The question here is at which biaxial strain in the (110) plane the phonon-limited hole mobility at 300 K in the strained plane of CsAu (CsCl type) reaches 334 cm²/(V s), within 10 cm²/(V s). We answer it with PBEsol calculations in Quantum ESPRESSO. For the mobility, the bands were fitted to HSE06 in VASP, and the electron–phonon couplings come from a GGA in Quantum ESPRESSO. The settings we can run are -2.4, -1.2, 0, +1.2 and +2.4 %, and those are the only ones available to us.

First we try 0 %. The result is 380 cm²/(V s). That is too high, and from one run we can't tell which way to go. So we try +2.4 % as well, which gives 279 cm²/(V s). The linear estimate from the last two runs is about +1.1 %. We take +1.2 %, the nearest setting we have, which gives 330 cm²/(V s). This is close enough to 334 cm²/(V s), and we can stop after three runs.